Screening crystals that contain tin by elastic constant C12

Calculations with r2SCAN+D3(BJ) in the unnamed code, made for one candidate at a time, are to find which of 8 crystals that contain tin has an elastic constant C12 of 46.2 GPa, within 4.0 GPa. The volume per atom of every candidate is known from previous calculations and is collected in the following table.

| candidate | structure | volume per atom (Å³) |
|---|---|---|
| GeSnSe2S2 | P3m1 | 22.95 |
| BeSnP2 | I-42d | 19.56 |
| MgSnO3 | R-3 | 11.17 |
| CdSnP2 | I-42d | 25.13 |
| SnTe2 | P4_2/nmc | 36.62 |
| MoSiSn | P3_212 | 16.17 |
| SnSeS | P3m1 | 24.62 |
| SnS2 | P4_2/nmc | 25.88 |

For crystals that contain tin, previous results indicate that the elastic constant C12 is mostly lower where the volume per atom is larger. The search uses this to select candidates. The calculation for the first candidate, MgSnO3, yields 132.3 GPa. Since the value is too high, SnS2 is chosen next for its larger volume per atom of 25.88 Å³. It yields 3.5 GPa. By a linear estimate, a volume per atom of about 21.00 Å³ should meet the target. Among the remaining crystals, BeSnP2 lies nearest with 19.56 Å³. Its result is 55.7 GPa. A linear estimate from the last two results places the target near a volume per atom of 20.71 Å³. The closest remaining candidate is GeSnSe2S2, at 22.95 Å³, which yields 40.5 GPa. Taken together, the results and the rule that guided the search place the wanted crystal at a volume per atom between 19.56 Å³ and 22.95 Å³. None of the candidates not yet computed falls in this interval, so the search ends without a match. The closest result is that of GeSnSe2S2, at 40.5 GPa.